At which biaxial strain in the (110) plane does the density of SrRu2PbO6 (I-42m) reach 7.85 g/cm³, within 0.01 g/cm³? This is answered with MACE-MPA-0 calculations in MACE. Calculations can be carried out only at the following settings: -2, -1, 0, +1 and +2 %.

Starting at 0 %, the result is 7.75 g/cm³. Physically, stretching a crystal usually lowers its density. The value so far being too low, the next run uses -1 % and produces 7.81 g/cm³.

Drawing a straight line through the last two results points to about -1.7 %. At -2 %, the nearest setting available, the result is 7.87 g/cm³. The search ends without a match. Settings -2 % and -1 % are neighbours, and their results bracket the target of 7.85 g/cm³, yet both fall outside the tolerance. Of the two, -2 % comes closest at 7.87 g/cm³. Linear interpolation places the target at about -1.7 %.